# Tuning the volume per atom of Al2In2AsP3 (R3m) by biaxial strain in the (0001) plane

The aim is to find the biaxial strain in the (0001) plane at which Al2In2AsP3 (R3m) has a volume per atom of 22.968 Å³, within 0.060 Å³. Method: PBE in VASP. Calculations can be done at -3.6, -2.4, -1.2 and 0 % and at no other setting.

At 0 % the result is 24.207 Å³. So far the result is too high. Because stretching a crystal usually gives it more volume, the search moves to -2.4 %, which gives 23.361 Å³. The last two results, joined by a straight line, hit the target at about -3.5 %. A run at -3.6 %, the nearest setting, gives 22.949 Å³. This is within the tolerance of the target, so the search ends.